Finding the thickness of a film with (001) faces that gives KF (rock salt) a chosen band gap

For KF (rock salt), the task is to find the thickness of a film with (001) faces at which the band gap equals 6.043 eV to within 0.007 eV. The runs below are SCAN calculations done in VASP 6.6.1. The crystal structures were relaxed beforehand with PBEsol, a different method from the one used for these calculations. Calculations are available at 5.3, 10.6, 15.9 and 21.2 Å and at no other settings.

At 5.3 Å, the first run gives a value of 5.929 eV.

The first run used a setting at one end of the range, and its value came out too low. Only settings on one side remain, so the next run uses 10.6 Å. It gives 6.048 eV. This meets the tolerance, and the search finishes.